**Screening crystals that contain manganese by volume per atom**

Among 14 crystals that contain manganese, we look for one with a volume per atom of 14.1 Å³ ± 0.4 Å³. Candidates are calculated one by one with PBEsol in VASP 6.6.1.

The mean atomic mass of each candidate is already known:

\begin{tabular}{lrr}
\hline
candidate & structure & mean atomic mass (u) \\
\hline
MnCo2B & Pnma & 45.9 \\
MnPtSb & P4/nmm & 123.9 \\
Mn4CuO8 & R-3m & 31.6 \\
LuMn2AlAs & I4mm & 77.3 \\
CaMnO3 & I4/mcm & 28.6 \\
Mn2SeO & P-4m2 & 51.2 \\
MnMoAsP & P3m1 & 64.2 \\
MnHgSeS & R3m & 91.6 \\
MnFe2CoB2 & Cmm2 & 41.2 \\
Mn2Sn & P6\_3/mmc & 76.2 \\
MnFePd9Pt & P3m1 & 105.3 \\
Mn6AlSnC2 & P4/mmm & 49.9 \\
BaMn2Sn2 & I4/mmm & 96.9 \\
Mn2GaNi4Pb & R-3m & 77.7 \\
\hline
\end{tabular}

Earlier calculations on crystals that contain manganese show mean atomic masses and volumes per atom rising mostly together: a higher mean atomic mass tends to come with a larger volume per atom. The search relies on this. The first calculation, for Mn2Sn, gives a volume per atom of 15.2 Å³. The result lies above the target. A crystal with a lower mean atomic mass comes next, MnMoAsP (64.2 u), and gives 14.0 Å³. With this result, the crystal fits the target of 14.1 Å³, and no further candidates are needed. The search took two runs.